This section reports on a search for the pressure at which AlB3N4 (P-6m2) attains a lattice parameter a of 2.618 Å, with a tolerance of 0.001 Å. All runs use rev-vdW-DF2 in VASP. The available settings are limited to 0, 2, 4, 6 and 8 GPa, and calculations at intermediate values are not possible.

The initial run was made at 0 GPa and produced 2.635 Å.

The value obtained so far is too high. Since pressure usually shortens the lattice parameters, the next run was made at 4 GPa, which gives 2.625 Å.

On a straight-line estimate through the last two results, the target lies at about 6.8 GPa. The next run was therefore made at 6 GPa, the nearest possible setting, and gave 2.617 Å.

The search is therefore complete, having required three runs in total.

For reference, all runs reported so far are summarised in the table below, in order of execution.

| pressure (GPa) | a (Å) |
|---|---|
| 0 | 2.635 |
| 4 | 2.625 |
| 6 | 2.617 |